**Controlling the volume per atom of AlGa3AsP3 (R3m) through the share of Ga replaced by In**

We searched for the share of Ga replaced by In that brought the volume per atom of AlGa3AsP3 (R3m) to 23.2 Å³, within 0.2 Å³, using LDA calculations performed with SIESTA. The grid of settings comprised 0, 33.3, 66.7, 83.3 and 100 % only.

Starting at 0 %, we obtained 20.6 Å³.

Since the result from the extreme setting used first was too low, all remaining candidates lay on one side of it. The run with 66.7 % followed and yielded 23.2 Å³.

This agreed with the target of 23.2 Å³ within the tolerance, and no more runs were needed after two runs.